This memo tracks a search through 16 crystals with the cubic perovskite structure that contain fluorine for an effective electron mass of 0.321 mₑ, within 0.009 mₑ. Each candidate is run separately with PBEsol in VASP 6.6.1. Here is the minimum direct gap of each candidate, taken from earlier calculations:

```json
[
  {"candidate": "KBaF3", "minimum direct gap (eV)": 4.395},
  {"candidate": "CsSnF3", "minimum direct gap (eV)": 1.339},
  {"candidate": "KCdF3", "minimum direct gap (eV)": 4.648},
  {"candidate": "CsPbF3", "minimum direct gap (eV)": 2.597},
  {"candidate": "CsCdF3", "minimum direct gap (eV)": 4.336},
  {"candidate": "KMgF3", "minimum direct gap (eV)": 7.455},
  {"candidate": "RbCdF3", "minimum direct gap (eV)": 4.567},
  {"candidate": "CsHgF3", "minimum direct gap (eV)": 2.604},
  {"candidate": "KZnF3", "minimum direct gap (eV)": 5.445},
  {"candidate": "CsSrF3", "minimum direct gap (eV)": 6.255},
  {"candidate": "LiZnF3", "minimum direct gap (eV)": 5.400},
  {"candidate": "ZnTlF3", "minimum direct gap (eV)": 3.907},
  {"candidate": "KCaF3", "minimum direct gap (eV)": 6.370},
  {"candidate": "LiCdF3", "minimum direct gap (eV)": 4.386},
  {"candidate": "BaNaF3", "minimum direct gap (eV)": 6.091},
  {"candidate": "CsCaF3", "minimum direct gap (eV)": 7.073}
]
```

For crystals with the cubic perovskite structure that contain fluorine, earlier results point to a trend: the minimum direct gap and the effective electron mass mostly rise together. So a larger minimum direct gap suggests a larger effective electron mass, and we pick accordingly. For the first candidate, KZnF3, the effective electron mass is 0.438 mₑ. Above target, so on to CsHgF3, where the minimum direct gap is smaller (2.604 eV). It gives 0.315 mₑ. So this is the one, and the search ends here.